**Which of the crystals of three elements has the wanted bulk modulus?**

Consider 11 crystals of three elements. Using HSE06 in the unnamed plane-wave code, we calculate the bulk modulus candidate by candidate until one reaches 141.46 GPa within 6.00 GPa. The table below lists, for each candidate, the volume per atom obtained in earlier calculations.

| candidate | structure | volume per atom (Å³) |
|---|---|---|
| Mo3As2P | P-62c | 15.2 |
| PdIrO2 | R-3m | 12.4 |
| Ti2NiMo | P4/mmm | 14.6 |
| TiCo2Si2 | I4/mmm | 12.4 |
| CoPd3Si8 | Pm-3m | 14.8 |
| Al4Ni3Pt | Cmmm | 12.4 |
| Hf3VCo4 | Im-3m | 15.5 |
| La3GaO | Pm-3m | 25.0 |
| TiNbAl2 | P4/mmm | 16.3 |
| Ti3MoN4 | P-6m2 | 9.6 |
| AlRu3W2 | P4/mmm | 14.1 |

For crystals of three elements, earlier results indicate that volume per atom and bulk modulus mostly run against each other. A larger volume per atom tends to mean a smaller value of bulk modulus, and we let this steer the search.

First we calculate AlRu3W2 and obtain a bulk modulus of 294.52 GPa.

Since the result is too high, we choose La3GaO, whose volume per atom of 25.0 Å³ is larger. The calculation gives 72.66 GPa.

That falls short, so we pick a candidate with a smaller volume per atom, namely TiNbAl2 (16.3 Å³), which yields 138.51 GPa.

This is the crystal we were looking for, and it took three runs to find it.